The question for Si11Ge (Cm) is at which biaxial strain in the (001) plane its band gap reaches 0.491 eV, within 0.020 eV. We answer it with r2SCAN calculations in GPAW. Only the settings -2.4, -1.6, -0.8 and 0 % are available for runs.

At 0 %, the starting point, the result is 0.589 eV. The first run already used the setting at the end of the range, and its value came out too high. Only settings on one side remain, so the next run used -1.6 %, which gave 0.392 eV. A linear estimate from the two most recent runs gives about -0.80 %. The nearest available setting is -0.8 %, which yields 0.504 eV. The value is within the tolerance, and we stopped the search at this point, after three runs in total.